## Picking one of the crystals that contain aluminium by its band gap

This section searches 10 crystals that contain aluminium for one with a band gap of 1.43 eV. A deviation of 0.06 eV is allowed. Each candidate is calculated separately with WC in GPAW 26.7.0. The crystal structures had been relaxed with r2SCAN before these calculations. The following table gives the mean atomic mass of each candidate, which is already known.

| candidate | mean atomic mass (u) |
|---|---|
| Al2Ga6AsP7 (P3m1) | 47.75 |
| Al4CuRu (P4/mmm) | 45.42 |
| Al2InP3 (Imm2) | 43.62 |
| Al3Cu3Ag2 (C2/m) | 60.92 |
| ScZn4AlO7 (P6_3/mmc) | 34.27 |
| Al6GaP7 (Cm) | 32.03 |
| ScAl2GaP4 (P4/mmm) | 36.57 |
| Al2CuAgO4 (P-6m2) | 36.17 |
| Al5AsP4 (Cm) | 33.37 |
| TiAl2CoNi2 (Amm2) | 46.36 |

The choice of candidate follows earlier results. For crystals that contain aluminium, the band gap mostly falls as the mean atomic mass rises.

First, Al2CuAgO4 is calculated. The result is 1.13 eV. The last result is below the target. So I looked for a lower mean atomic mass. Al6GaP7 has a mean atomic mass of 32.03 u and gives 1.46 eV. This crystal meets the target. No further candidates need to be checked.